The question here is which of 9 films that contain chlorine has an ionisation energy of 6.8 eV, within 0.1 eV. The ionisation energy is calculated for one candidate at a time with r2SCAN in VASP. The crystal structures had been relaxed beforehand with PBE. Earlier calculations give the band gap of each candidate, as listed below.

\begin{tabular}{lrrr}
\hline
candidate & crystal structure & film & band gap (eV) \\
\hline
CsRbClF(110) & P4mm & 12.6 Å & 5.34 \\
YClO(100) & P4/nmm & 9.8 Å & 4.88 \\
CaClF(11-20) & P6\_3/mmc & 7.8 Å & 6.12 \\
Rb2TeCl6(111) & Fm-3m & 18.3 Å & 2.93 \\
KClO3(100) & Pnma & 13.8 Å & 5.82 \\
Rb2BrCl(110) & P4/mmm & 14.5 Å & 4.66 \\
CsMgICl2(11-20) & – & 7 Å, I at the surface & 4.20 \\
AgCl(001) & rock salt & 16.9 Å & 1.53 \\
BaCl2(110) & fluorite & 12.9 Å & 5.47 \\
\hline
\end{tabular}

The choice of the next candidate draws on earlier results for films that contain chlorine: there, a larger band gap mostly accompanies a higher ionisation energy.

The first candidate is CsRbClF(110), with an ionisation energy of 6.1 eV.

Too low a result points to a larger band gap, and CaClF(11-20), at 6.12 eV, is calculated next, yielding 7.4 eV.

A straight line through the last two results puts the target at a band gap of about 5.76 eV. Of the candidates left, KClO3(100) comes nearest at 5.82 eV, and it gives 6.8 eV.

Since the result is close enough to the target of 6.8 eV, this is the crystal sought, found after three runs.